The question is at which pressure the density of states near the Fermi level of VReTe3S (P3m1) reaches 0.985 states/eV per atom, within 0.006 states/eV per atom. I answered it with LDA calculations in GPAW. Before these calculations, the structures had been relaxed with a different method, r2SCAN+D3(BJ). The choice is limited to 0, 1, 2, 3 and 4 GPa, so any answer has to be one of those.

Starting at 4 GPa, the run gives 0.851 states/eV per atom. Too low on the first try, and that try was already at one end of the range. So the remaining candidates all lie on one side, and the next run uses 2 GPa, giving 0.948 states/eV per atom. A linear estimate from the last two runs says about 1.2 GPa. So the next run is at 1 GPa, the nearest available, giving 0.989 states/eV per atom. That meets the target within the tolerance, and the search ends here.